Which of 12 crystals that contain oxygen has a Young's modulus of 124.30 GPa, within 6.00 GPa? To answer this, we calculate the Young's modulus with MACE-MPA-0 in MACE, one candidate at a time.

The table below lists the formation energy of each candidate, taken from earlier calculations.

| candidate | structure | formation energy (eV/atom) |
|---|---|---|
| Sr2TiSnO6 | Fm-3m | -2.8237 |
| Y2ScAlO6 | P-6m2 | -3.5243 |
| MgZnO2 | P-6m2 | -2.1472 |
| LiCu7O4 | C2/m | -0.6677 |
| Sc2Al4GaInO12 | P-1 | -2.7760 |
| Sc2CdSi2O8 | P-3c1 | -2.9169 |
| HfZnCu2O4 | P-3m1 | -1.6152 |
| InAgSnO4 | Pmc2_1 | -1.2788 |
| In3O4 | Fd-3m | -1.5785 |
| Li6BiSbO8 | P2 | -1.8386 |
| ScInCu2O4 | P-3m1 | -1.8949 |
| Ba2Zr3PbO9 | P4/mmm | -3.0998 |

Among crystals that contain oxygen, earlier results show a general pattern: where the formation energy is higher, the Young's modulus is mostly lower. This helps guide the search.

The first candidate is HfZnCu2O4, with a Young's modulus of 50.57 GPa.

As the value falls short of the target, a crystal with a lower formation energy is chosen next. This is Sc2Al4GaInO12, at -2.7760 eV/atom, and the result is 166.25 GPa.

A linear estimate from the two most recent results suggests a formation energy of roughly -2.3550 eV/atom. The closest candidate left is MgZnO2, at -2.1472 eV/atom, which yields 127.61 GPa.

This crystal therefore meets the target, and the search stops after three runs.